**Choosing from crystals of four elements on the basis of band gap**

This entry seeks a crystal with a band gap of 2.62 eV, within 0.10 eV, among 11 crystals of four elements. Each candidate is calculated in turn with optB88-vdW, using VASP. Structural relaxation had been carried out earlier with r2SCAN.

Each candidate's mean atomic mass, known beforehand, is given in the table below.

| candidate | mean atomic mass (u) |
|---|---|
| NaAuC2N2 (R-3) | 45.33 |
| Si3Ge2SnN8 (Pm) | 32.88 |
| ZrTi2NbSi8 (Amm2) | 42.05 |
| Al2GaInO6 (Cm) | 33.45 |
| CaMgC2O6 (R-3) | 18.44 |
| Zr2VCN2 (P3m1) | 45.57 |
| Al2Ga2SnO8 (C2/m) | 33.85 |
| ZnCdSn4O10 (Amm2) | 50.79 |
| HfCo2SiGe (Cmcm) | 79.41 |
| Mg2Cd2TeS3 (R3m) | 62.15 |
| K2NaSbCl6 (Fm-3m) | 43.56 |

Within crystals of four elements, earlier work shows that a smaller band gap is mostly found together with a higher mean atomic mass, and candidates are chosen accordingly. For Mg2Cd2TeS3, the first candidate, the band gap comes out at 0.25 eV. With the result below the target, ZrTi2NbSi8 follows, having a mean atomic mass of 42.05 u, which is lower. Its result is 0.00 eV. Contrary to the rule of thumb, ZrTi2NbSi8 lies further from the target, which shows that the mean atomic mass is not all that counts. With the result below the target, Si3Ge2SnN8 follows, having a mean atomic mass of 32.88 u, which is lower. Its result is 2.62 eV. As the value meets the target of 2.62 eV within the tolerance, the search ends with this crystal.